## The biaxial strain in the (0001) plane at which W4Se5S3 (P3m1) reaches a target band gap

At which biaxial strain in the (0001) plane does the band gap of W4Se5S3 (P3m1) come to 0.77 eV, within 0.01 eV? We determine this with optB88-vdW in SIESTA. We use crystal structures that were relaxed beforehand with PBE+D3(BJ). The available settings are -2, -1, 0, +1 and +2 %, and no others.

At +2 %, the first run yields 0.39 eV. A first result below the target at the outermost setting leaves only one direction open. The search therefore turns to 0 % and finds 0.77 eV. The value falls within the tolerance, and the search concludes here.